Tuning FeCoB (Fmmm) to a chosen net spin moment per atom by varying the share of Fe replaced by Mn

We want to find the share of Fe replaced by Mn that brings the net spin moment per atom of FeCoB (Fmmm) to 0.809 μB, give or take 0.010 μB, using PBEsol in the unnamed code. Runs can be done at 0, 25, 50, 75 and 100 %, but not at any setting in between or beyond.

Our starting point is 100 %, which gives 0.691 μB. The value from the first run, taken at one end of the settings, is too low. Settings on one side are all that is left to try. Next comes 50 %, giving 0.781 μB. A straight line through the last two runs reaches the target at about 34 %. The nearest available setting is 25 %, which gives 0.811 μB. This lies within the tolerance, and we stop here after three runs.